**Pressure needed to reach a target lattice parameter c in Hf2TiVO8 (Pmm2)**

At which pressure does the lattice parameter c of Hf2TiVO8 (Pmm2) reach 10.021 Å, within 0.007 Å? This is answered here by calculations with r2SCAN in VASP. For this question, results exist at 0, 1.5, 3 and 4.5 GPa only.

A first calculation at 3 GPa yields 9.922 Å. The value so far is too low. Since pressure usually shortens the lattice parameters, the next setting to try is 1.5 GPa, which gives 9.971 Å. Drawing a straight line through the last two points gives about 0.0 GPa for the target. The nearest setting we can use is 0 GPa. It gives 10.020 Å. This meets the target within the tolerance, and the search stops after three runs.